**Finding the biaxial strain in the (100) plane that gives PbTiO3 (P4mm) the wanted volume per atom**

We want to find the biaxial strain in the (100) plane at which PbTiO3 (P4mm) has a volume per atom of 14.265 Å³, give or take 0.040 Å³. To find it, we run revPBE in SIESTA. The set of possible runs is limited to -1.2, 0, +1.2 and +2.4 %.

We start at 0 % and get 14.388 Å³.

The current value is too high. It is known that stretching a crystal usually gives it more volume. Following that, the next setting is −1.2 %, with a result of 14.168 Å³.

Neither −1.2 % nor 0 % gives a result within the tolerance of the goal, even though 14.265 Å³ lies between them and they are neighbours. The closer one is −1.2 %, which gives 14.168 Å³. Interpolating linearly between the two results, we would expect to reach the target at about −0.7 %.